# Finding a crystal of the desired density of states near the Fermi level among crystals that contain nitrogen

In this section, 13 crystals that contain nitrogen were searched for one with a density of states near the Fermi level of 0.260 states/eV per atom to within 0.020 states/eV per atom. The runs were made one after another with BLYP in Quantum ESPRESSO. Relaxation of the crystal structures had been carried out earlier, with PBEsol. For every candidate, the mean atomic mass had been known beforehand. The values are given below.

| candidate | structure | mean atomic mass (u) |
|---|---|---|
| Nb2VN3 | I4/mmm | 46.5 |
| HfWN2 | P-3m1 | 97.6 |
| MoN | WC type | 55.0 |
| Nb2MoN3 | I4/mmm | 54.0 |
| TiV2MoN4 | P3m1 | 37.7 |
| ZrHfN2 | P4/mmm | 74.4 |
| NbMoN2 | P4/mmm | 54.2 |
| GaInAsN | Pmm2 | 68.4 |
| TiRu2MoN4 | P3m1 | 50.2 |
| Ti2NO | R-3m | 31.4 |
| HfN | NiAs type | 96.2 |
| ZrNbN2 | P4/mmm | 53.0 |
| TaN | WC type | 97.5 |

Earlier results for crystals that contain nitrogen had shown that those with a higher mean atomic mass mostly had a lower density of states near the Fermi level, and this guided the choice.

The search began with Nb2VN3, which gave 0.602 states/eV per atom.

Too high a value led to ZrHfN2, whose mean atomic mass of 74.4 u was higher. The calculation gave 0.305 states/eV per atom.

As the value was above the target, HfN was calculated next, having a higher mean atomic mass, 96.2 u. It gave 0.255 states/eV per atom.

This result met the target of 0.260 states/eV per atom within the tolerance, so the crystal sought had been identified after three runs.